Using r2SCAN in the unnamed code, we determine the pressure at which Ta2HgMo (Heusler) attains a maximum zone-centre phonon frequency without LO shift of 214.8 cm⁻¹, to within 0.9 cm⁻¹. We compute this quantity only at 0, 4, 8 and 12 GPa.

At 0 GPa, the calculation yields 196.8 cm⁻¹. The search starts at one end of the range, where the value turns out too low. The remaining settings all lie on one side, and the run with 8 GPa returns 209.7 cm⁻¹.

A linear estimate from the last two runs puts the target near 11.2 GPa, so we run at 12 GPa, the closest available setting, and obtain 215.3 cm⁻¹. This result lies within the tolerance, and the search ends.